## Picking out one of the crystals of space group P3m1 that contain nitrogen by its density of states near the Fermi level

Which of 12 crystals of space group P3m1 that contain nitrogen has a density of states near the Fermi level of 0.108 states/eV per atom, within 0.020 states/eV per atom? We calculate the density of states near the Fermi level with PBEsol in SIESTA, one candidate at a time. The table lists the volume per atom of every candidate, taken from earlier calculations.

```
candidate  volume per atom (Å³)
NbMo2CN2                 10.329
ZrTaNb2N4                10.797
ZrTiRuN3                 10.216
TiNb2MoN4                10.200
Ga2InAs2N                20.835
In3AsN2                  19.550
Ga3AsN2                  14.937
ZrHfTiN3                 10.929
Al3AsN2                  13.720
NbVCN                     9.739
TiNbN2                   12.414
ZrTiMoN3                 10.348
```

For crystals of space group P3m1 that contain nitrogen, earlier results link a larger volume per atom to a lower density of states near the Fermi level in most cases. We let this steer the search.

First we calculate Al3AsN2, which gives a density of states near the Fermi level of 0.193 states/eV per atom. Too high. A larger volume per atom should help, so we try Ga3AsN2 (14.937 Å³) and get 0.132 states/eV per atom. Since the value lies above the target, we move to a larger volume per atom and take In3AsN2, at 19.550 Å³. It yields 0.159 states/eV per atom. The value for In3AsN2 departs from the target, against expectation. We keep in mind that the volume per atom is only a guide, and go on. Since the value lies above the target, we move to a larger volume per atom and take Ga2InAs2N, at 20.835 Å³. It yields 0.122 states/eV per atom. With this crystal the search is complete after four runs, since it is the one we are looking for.